Among 12 crystals of space group Imm2 that contain germanium, I looked for one with a bulk modulus of 220.36 GPa to within 6.00 GPa. The calculations were done with SevenNet-l3i5 in SevenNet, one candidate at a time.

Here is the formation energy of each candidate, as known from earlier calculations:

```
candidate       formation energy (eV/atom)
HfSiGeSnO8                          -2.240
TiSiGeSnO8                          -2.146
SiGe9                                0.000
Ge7Sn3                               0.018
W4Si7Ge                             -0.299
Zr3Mn3Ir3Si2Ge                      -0.527
Si4GeSn                              0.107
Si3GeC2                              0.081
ZrSi2Ge2C                           -0.016
SiGe                                 0.002
Si3Ge7                               0.001
Mg2Zn2SiGeO8                        -2.117
```

For crystals of space group Imm2 that contain germanium, earlier results suggest that the formation energy and the bulk modulus mostly move in opposite directions: a higher formation energy tends to mean a lower bulk modulus. I chose the candidates with this in mind.

First came Mg2Zn2SiGeO8. Its bulk modulus came out at 171.15 GPa. The value is too low, so the next choice was HfSiGeSnO8, whose formation energy is lower at -2.240 eV/atom. It came out at 218.15 GPa. Since that is close enough to 220.36 GPa, this crystal is the one the search was meant to find, and the search ends after two runs.